The aim is to determine at which pressure the lattice parameter c of La2AlRuO6 (P4/mmm) reaches 7.656 Å, within 0.007 Å. This is addressed with calculations at the PBEsol level in VASP 6.6.1. Calculations are available only at 0, 3, 6 and 12 GPa.

At 0 GPa, the starting point, the calculation gives 7.692 Å.
Because pressure usually shortens the lattice parameters, a value that is too high points to 6 GPa as the next setting. This run gives 7.620 Å.
The last two results, joined by a straight line, point to about 3.0 GPa. The nearest available setting is used, at 3 GPa, and gives 7.655 Å.
This satisfies the tolerance. The search therefore ends, having required three runs in total.